## Ba2BiSbO6 (R-3): adjusting biaxial strain in the (0001) plane to obtain a required minimum direct gap

The minimum direct gap of Ba2BiSbO6 (R-3) is to be brought to 2.731 eV, within 0.001 eV, by adjusting the biaxial strain in the (0001) plane. All runs use AM05 in SIESTA. Prior to these calculations, all structures were relaxed using HSE06. The admissible settings are limited to -1, -0.5, 0, +0.5 and +1 %.

The search begins at 0 %, which gives 2.707 eV. This is too low. As a single run does not show which direction to take, a second run is made at −1 %. It gives 2.730 eV. The value is sufficiently close to the target of 2.731 eV, and the search is complete after two runs.